Selecting from oxygen-doped crystals that contain phosphorus by substitution energy

Target: a substitution energy of −1.17 eV ± 0.04 eV, sought among 10 oxygen-doped crystals that contain phosphorus. Each candidate is a separate SevenNet-l3i5 calculation in SevenNet.

For each candidate, the change in volume per atom is already known from earlier calculations and is given here.

```
candidate	crystal structure	defect	change in volume (%)
Al2AsP	P-4m2	O-doped, cell of 32 atoms	-3.4
AlGa5P3N3	P3m1	O-doped, cell of 48 atoms	0.9
GaInP2	R-3m	O-doped, cell of 28 atoms	4.1
GaInAsP	R3m	O-doped, cell of 32 atoms	-2.5
GaIn2P3	I-4m2	O-doped, cell of 30 atoms	-2.9
Ga6PN5	Cm	O-doped, cell of 24 atoms	1.8
Al4As3P	R3m	O-doped, cell of 32 atoms	-1.4
Nb2PC	P6_3/mmc	O-doped, cell of 32 atoms	0.2
Al2PN	P3m1	O-doped, cell of 36 atoms	2.3
B3PC6N2	P1	O-doped, cell of 48 atoms	0.7
```

Earlier results for oxygen-doped crystals that contain phosphorus show that those with a larger change in volume per atom mostly have a lower substitution energy, and this guided the choice of candidates.

A first calculation for O-doped Al4As3P returns −1.25 eV. To bring the value up, a candidate with a smaller change in volume per atom is needed. O-doped GaInAsP, whose change in volume per atom is −2.5 %, gives −1.18 eV. This crystal meets the target within the tolerance, and the search finished after two runs.